### Locating the strain along [0001] under uniaxial stress that sets the product of resistivity and mean free path of CuPt (R-3m)

The aim was to find the strain along [0001] under uniaxial stress that brings the product of resistivity and mean free path of CuPt (R-3m) to 7.99 ×10⁻¹⁶ Ω m², within 0.01 ×10⁻¹⁶ Ω m². The calculations used PBEsol in the unnamed code. Runs can be performed at 0, +1.5, +3 and +4.5 %, and at no other setting.

At 0 %, the first calculation gave 8.08 ×10⁻¹⁶ Ω m².

Starting at the limit of the range, the first run gave too high a value. The remaining settings all lie on one side of it. Of these, +3 % comes next. Its run gives 7.96 ×10⁻¹⁶ Ω m².

The target lies between the results at 0 % and +3 %, so the next run was at +1.5 %, between them. It gave 7.99 ×10⁻¹⁶ Ω m².

This lies within the tolerance of the target value. No further runs are needed.